The search concerns LiVF3 (R-3): which biaxial strain in the (0001) plane gives a mean nearest-neighbour distance of 1.9140 Å, within 0.0010 Å? It is carried out with PBEsol in Quantum ESPRESSO. No settings other than -4.5, -3, -1.5 and 0 % are available for runs.

At 0 %, the first result is 1.9300 Å. So far the result is too high. It is known that stretching a crystal usually moves its atoms apart. The next setting was therefore -3 %, which gave 1.9170 Å. Not far enough yet. Continuing in the same direction, the run at -4.5 % gives 1.9104 Å. -4.5 % and -3 % are neighbouring settings. The target of 1.9140 Å lies between their results, but neither is within the tolerance. The closest is -3 %, with 1.9170 Å. Linear interpolation between the two results puts the target at about -3.7 %.

All runs described above are listed below in the order in which they were made.

```
strain (%),mean nearest-neighbour distance (Å)
0,1.9300
-3,1.9170
-4.5,1.9104
```